Which thickness of a film with (100) faces gives Si2GeC (Pmn2_1) a surface energy of 0.726 J/m², within 0.007 J/m²? We address this with SevenNet-0 calculations in SevenNet. Calculations are available only at 4.9, 6.5, 8.1 and 9.7 Å.

The initial setting is 9.7 Å. It yields 0.701 J/m².

Starting from the end of the range gives a value that falls short of the target. All remaining settings lie on one side. The next choice is 8.1 Å, giving 0.722 J/m². It matches 0.726 J/m² within the tolerance. The search ends after two runs.